## Search over pressure for a target volume per atom in SeC2S2N2 (Pnma)

The pressure is sought at which SeC2S2N2 (Pnma) has a volume per atom of 18.5 Å³ (tolerance 0.1 Å³). Runs are done with HSE06+D3(BJ) in the unnamed code. The search is confined to 0, 0.5, 1 and 1.5 GPa, since runs are possible at these settings only.

The first run, at 1 GPa, gives 17.9 Å³.
The result so far is too low, and pressure lowers the volume per atom. On that basis the search continues with 0.5 GPa, which returns 18.4 Å³.
This is within tolerance of the target, and the search ends.